### Finding the pressure at which La4SeS3O4 (Cm) reaches a target lattice parameter a

Calculations at the r2SCAN level in VASP were used to locate the pressure at which La4SeS3O4 (Cm) attains a lattice parameter a of 5.89 Å, to within 0.01 Å. Runs can be carried out only at 0, 2, 4 and 6 GPa, with no intermediate settings.

We began at 0 GPa, which yields 5.98 Å. With the current value too high, the choice of the next setting follows from the fact that pressure usually shortens the lattice parameters. Accordingly, 4 GPa is calculated next and yields 5.91 Å. From a straight line through the last two points, the target should lie at roughly 5.1 GPa. The run at 6 GPa, the nearest setting available, yields 5.88 Å. The value is within the tolerance, which ends the search.

For completeness, every run discussed in this section is collected in the following table in chronological order.

```
pressure (GPa)  a (Å)
0                5.98
4                5.91
6                5.88
```